Identifying a crystal with a given Young's modulus among crystals that contain bismuth

Which of 9 crystals that contain bismuth has a Young's modulus of 33.62 GPa (tolerance 5.00 GPa)? Candidates are evaluated sequentially with SevenNet-0 in SevenNet 0.13.0.

For each candidate, the mean nearest-neighbour distance is available from earlier calculations and is given in the table below.

\begin{tabular}{lr}
\hline
candidate & mean nearest-neighbour distance (Å) \\
\hline
VBi2SbO8 (P-1) & 1.98 \\
LaGa2BiO6 (P4/mmm) & 2.11 \\
In6BiSbAs2P2 (C2) & 2.68 \\
ScBiSb2Te4Se2 (Pm) & 2.86 \\
Bi4PIO4 (C2/m) & 2.46 \\
FeSnBi2O6 (R3) & 2.14 \\
Na6BiP (P-6m2) & 2.99 \\
Li3Bi (Fm-3m) & 2.90 \\
Li4TaNb2BiO12 (R3) & 1.97 \\
\hline
\end{tabular}

Among crystals that contain bismuth, previous calculations indicate that those with a larger mean nearest-neighbour distance mostly have a lower Young's modulus, which is used to select the next candidate. For Bi4PIO4, the first candidate, the calculated Young's modulus is 72.88 GPa. Since the result is too high, the next candidate has a larger mean nearest-neighbour distance. ScBiSb2Te4Se2, with 2.86 Å, gives 14.86 GPa. A straight line through the last two results places the target at a mean nearest-neighbour distance of about 2.73 Å. The closest remaining candidate is In6BiSbAs2P2 (2.68 Å), which gives 36.23 GPa. With this result, the crystal matching the target of 33.62 GPa is found.